The question was which of 14 crystals of three elements had an effective electron mass of 0.74 mₑ, within 0.03 mₑ. The effective electron mass was calculated for one candidate at a time with r2SCAN+D3(BJ) in VASP 6.6.1. Before these calculations, the structures had been relaxed using PBEsol.

Earlier calculations had provided the band gap for every candidate. These values are given in the following table.

| candidate | band gap (eV) |
|---|---|
| MgZnSe2 (R3m) | 2.261 |
| Mg2Zn3O5 (Imm2) | 2.114 |
| Sn3PbO8 (Cmmm) | 0.721 |
| AlIn4Sb5 (R3m) | 0.407 |
| Si5PbC6 (P3m1) | 0.532 |
| AlGa4As5 (I-4) | 1.290 |
| Mg6ZnS7 (R-3m) | 2.452 |
| SiGe3O8 (R-3) | 2.270 |
| Ge2SeS3 (C2) | 2.381 |
| InB3N4 (P-43m) | 3.881 |
| Al2SbAs (F-43m) | 0.929 |
| LaCuO2 (R-3m) | 2.755 |
| Ga2In3P5 (R3m) | 1.028 |
| MgSiO3 (C2/m) | 5.420 |

For crystals of three elements, a larger band gap had mostly coincided with a larger effective electron mass in earlier results, so candidates were selected with this in mind.

Starting with Sn3PbO8, the effective electron mass was found to be 0.17 mₑ. To bring the value up, the search moved to a larger band gap: LaCuO2, with 2.755 eV, gave 0.72 mₑ. With this result the crystal being looked for had been found, after two runs.